Selecting among crystals that contain indium by transverse speed of sound

The question to be answered is which of 9 crystals that contain indium has a transverse speed of sound of 5.4 km/s, within 0.1 km/s. The transverse speed of sound is calculated for one candidate at a time with MACE-MPA-0 in MACE. The search is guided by the mean atomic mass, which is known for each candidate and given in the table below.

```
candidate          mean atomic mass (u)
AlGaIn2Sb4 (R3m)                    102
Ga2In2SbP3 (Amm2)                    73
In4As3N (P-43m)                      87
In3Ir2 (P-3m1)                      146
GaIn2As2P (Imm2)                     80
Al4InN5 (R-3m)                       29
ScInN2 (Pmn2_1)                      47
YAl2InO6 (R3)                        35
InNO4 (P3_121)                       32
```

The selection is guided by earlier results for crystals that contain indium, in which a higher mean atomic mass mostly accompanies a lower transverse speed of sound.

For AlGaIn2Sb4, taken first, the transverse speed of sound comes out as 2.0 km/s.

A value below the target calls for a crystal with a lower mean atomic mass. The choice falls on Al4InN5 (29 u), which yields 5.4 km/s.

This result is within the tolerance of the target, so the search among the crystals is complete.